To find a crystal among 10 films with (11-20) faces that contain phosphorus whose work function is 4.16 eV, within 0.04 eV, we run PBE calculations in GPAW 26.7.0 for one candidate at a time.

We begin from the mean nearest-neighbour distance of each candidate, known from earlier calculations and shown in the table below.

| candidate | crystal structure | film | mean nearest-neighbour distance (Å) |
|---|---|---|---|
| CuSi2P3(11-20) | P3m1 | 5.6 Å | 2.239 |
| In2SbP(11-20) | R-3m | 6.0 Å | 2.750 |
| YInP2(11-20) | R-3m | 6.0 Å | 2.754 |
| BeGeAsP(11-20) | R3m | 5.7 Å | 2.235 |
| ZnSiAsP(11-20) | R3m | 9.7 Å | 2.331 |
| Pb2PF(11-20) | R-3m | 6.2 Å | 2.642 |
| Al4P2S3(11-20) | P-6m2 | 15.1 Å | 2.305 |
| InSb2P3(11-20) | P-6m2 | 4.7 Å | 2.593 |
| Nb2BP(11-20) | P6_3/mmc | 5.0 Å | 2.281 |
| ScAl2P3(11-20) | P-6m2 | 5.4 Å | 2.439 |

Earlier results for films with (11-20) faces that contain phosphorus show that those with a larger mean nearest-neighbour distance mostly have a smaller work function. This guides the choice of the next candidate.

Starting with ScAl2P3(11-20), we obtain 4.55 eV.

Being above the target, this points to a larger mean nearest-neighbour distance, so we try InSb2P3(11-20) at 2.593 Å. It yields 4.66 eV.

The result for InSb2P3(11-20) moved away from the target, against the rule of thumb, so the mean nearest-neighbour distance is evidently not all that matters. Since the result is too high, we move to YInP2(11-20), whose mean nearest-neighbour distance of 2.754 Å is larger. Its result is 4.16 eV.

This is the crystal we wanted, and the search ended after three runs.